Which of the crystals of space group Pm has the wanted band gap

The target was a band gap of 0.17 eV, within 0.04 eV. The candidates were 12 crystals of space group Pm. I calculated one at a time, with PBE+D3(BJ) in GPAW. All crystal structures come from an earlier relaxation with PBEsol.

Each candidate's mean atomic mass was already available:

| candidate | mean atomic mass (u) |
|---|---|
| GaIn3O6 | 51.02 |
| Ge3Sn4Pb | 112.49 |
| AlGaIn6P8 | 64.59 |
| AlGa2InBi2As2 | 106.13 |
| Al3GaO6 | 24.67 |
| In2Ag2Te3Se | 113.39 |
| Al5Ga3In2Sb10 | 89.57 |
| AlGa3As3P | 61.49 |
| AlInSbAs | 84.62 |
| Al2Ga2SbAsP2 | 56.51 |
| Ga6In6Sb2AsP9 | 71.02 |
| SiGeSnPb | 106.66 |

Among crystals of space group Pm, a higher mean atomic mass mostly goes with a smaller band gap. That guides the choice here. The first candidate was Al2Ga2SbAsP2. Its band gap came out at 0.36 eV. That is too high, so I picked a crystal with a higher mean atomic mass: AlGa3As3P, at 61.49 u. It gave 0.96 eV. The rule of thumb failed for AlGa3As3P. Its result moved away from the target, so mean atomic mass doesn't decide everything. The search went on. The next candidate is AlInSbAs, selected for its higher mean atomic mass of 84.62 u, since the previous value was too high. Its result is 0.00 eV. Too low. Next was Ga6In6Sb2AsP9, with a lower mean atomic mass of 71.02 u. The result was 0.16 eV. This one fits, so I stopped here.